Which of 14 crystals of four elements has a formation energy of -1.868 eV/atom, within 0.100 eV/atom? We calculate the formation energy one candidate at a time with PBEsol in SIESTA. Earlier calculations give the mean nearest-neighbour distance of each candidate:

| candidate | mean nearest-neighbour distance (Å) |
|---|---|
| ScInCdO4 (R3m) | 2.11 |
| ZrTi3Si2Ge2 (Pmmm) | 2.64 |
| CdHgTeSe (P3m1) | 2.70 |
| ZrTiNb2Si4 (Pm) | 2.51 |
| Zn2CdCo6Si3 (Cmmm) | 2.38 |
| Ti3TaSi3Ge (Pmm2) | 2.58 |
| CdHgTeS (P4/mmm) | 2.85 |
| Zn3Hg3Se2S4 (P3m1) | 2.45 |
| GeBiSbSe4 (I-4m2) | 2.84 |
| Cd8Te4Se3S (P3m1) | 2.63 |
| YScAl2O6 (P-3m1) | 1.93 |
| CaZr2PbO6 (Amm2) | 2.13 |
| YScAlN3 (C2/c) | 2.14 |
| CdHgTeSe (Pmm2) | 2.71 |

Candidates are chosen using a trend seen in earlier results for crystals of four elements. Those with a larger mean nearest-neighbour distance mostly show a higher formation energy.

The calculation for Zn3Hg3Se2S4, the first candidate, yields a formation energy of -0.439 eV/atom.

The result exceeds the target. We move to a smaller mean nearest-neighbour distance and take CaZr2PbO6 (2.13 Å), which yields -2.993 eV/atom.

Linear estimate from the last two results: a mean nearest-neighbour distance of about 2.27 Å. The nearest remaining candidate, Zn2CdCo6Si3 at 2.38 Å, gives -0.388 eV/atom.

The straight line through the last two results reaches the target at a mean nearest-neighbour distance of about 2.24 Å. Next is YScAlN3, whose mean nearest-neighbour distance of 2.14 Å is nearest, and the result is -1.801 eV/atom.

This crystal falls within the tolerance and is therefore the match. The search took four runs.